### Tuning the mean nearest-neighbour distance of Mn3FeGe4 (R3) by pressure

Looking for the pressure that gives Mn3FeGe4 (R3) a mean nearest-neighbour distance of 2.4073 Å (within 0.0010 Å). Using PBE in GPAW. We can compute at 0, 2, 4 and 6 GPa and at no other settings.

Run 1, at 4 GPa, gives 2.3927 Å.

0 GPa is next, because pressure usually brings the atoms closer together and the value so far is too low. It gives 2.4075 Å. That is within the tolerance. We stop here.